Target: a mean nearest-neighbour distance of 2.7347 Å for Ca3GeS (Imma), within 0.0010 Å. Setting: strain along [010] under uniaxial stress. Method: PBEsol in the unnamed code. For this, the options are -4.5, -3, -1.5 and 0 %, with nothing outside that list.

First up is 0 %, giving 2.7434 Å.

The current value is too high. It is known that stretching a crystal usually moves its atoms apart, so −1.5 % is the sensible next setting. It gives 2.7349 Å. That falls within tolerance, which finishes the search in two runs.